### Matching a target band gap within a set of crystals that contain hafnium

The task: find, among 10 crystals that contain hafnium, one with a band gap of 0.20 eV, to within 0.05 eV. Each candidate is calculated separately with r2SCAN+D3(BJ) in VASP 6.6.1.

Each candidate's formation energy has been calculated before. The values are listed below.

| candidate | structure | formation energy (eV/atom) |
|---|---|---|
| MgHfO3 | P4mm | −3.19 |
| HfPtSe4 | P2/m | −0.92 |
| ZrHfTiTe2Se4 | Cm | −1.29 |
| HfTaTe2S2 | P2/m | −1.10 |
| Hf2NbTe6 | P-31m | −0.79 |
| ZrHfS4 | C2/m | −1.88 |
| ZrHfSn4Se4S8 | Cm | −0.93 |
| HfPtSe4 | C2/m | −0.91 |
| ZrHf2TeSe4S | Cm | −1.52 |
| HfW2MoSe8 | P1 | −0.75 |

Earlier results for crystals that contain hafnium give a useful rule. A higher formation energy mostly comes with a smaller band gap. So the formation energy guides the choice.

The search begins with HfW2MoSe8, which gives 0.00 eV. Since the result is too low, we choose a crystal with a lower formation energy. This is HfPtSe4 (P2/m), at −0.92 eV/atom. Its result is 0.37 eV. A straight line through the last two results puts the target at a formation energy of about −0.84 eV/atom. Of the remaining candidates, Hf2NbTe6 comes nearest (−0.79 eV/atom). It gives 0.00 eV. Too low. We move to a lower formation energy and pick HfPtSe4 (C2/m), whose formation energy is −0.91 eV/atom. This gives 0.18 eV. So the search ends with this crystal, close enough to 0.20 eV.